This search goes through 8 crystals of space group P-4m2, one at a time, until one shows an estimated Vickers hardness of 5.54 GPa within 0.09 GPa. Method: PET-OMat-S+D3(BJ) in UPET.

From earlier calculations, formation energy for each candidate is as follows.

| candidate | formation energy (eV/atom) |
|---|---|
| AlGaIn2As4 | -0.242 |
| InAlSb2 | -0.034 |
| AlInP2 | -0.368 |
| AlGaIn2Sb4 | -0.039 |
| Ga3InAs4 | -0.245 |
| AlGaIn2P4 | -0.325 |
| Ga3InSb4 | -0.063 |
| Ga4Sb2AsP | -0.168 |

In crystals of space group P-4m2, formation energy is a useful guide, since earlier results mostly pair a higher formation energy with a lower estimated Vickers hardness. First candidate: InAlSb2, with an estimated Vickers hardness of 3.26 GPa. To raise the result, the next crystal has a lower formation energy: AlInP2, at -0.368 eV/atom. Its calculation gives 5.53 GPa. Close enough to 5.54 GPa, so this crystal is the one looked for.